**Setting the strain along [0001] under uniaxial stress to reach a target volume per atom in HfTi2CN2 (P3m1)**

This section finds the strain along [0001] under uniaxial stress that gives HfTi2CN2 (P3m1) a volume per atom of 10.39 Å³, within 0.01 Å³. All runs used PET-OMAD-S as implemented in UPET. Only 0, +1, +2 and +3 % are available as settings for the runs.

We started at 0 %. This gives 10.24 Å³. It is known that stretching a crystal usually gives it more volume. The result so far was too low, so the next setting was +1 %. This gave 10.29 Å³. A straight line through the last two runs points to about +3.0 %. The run at +3 %, the nearest setting, gives 10.39 Å³. The search stops here, since the result matches 10.39 Å³ within the tolerance.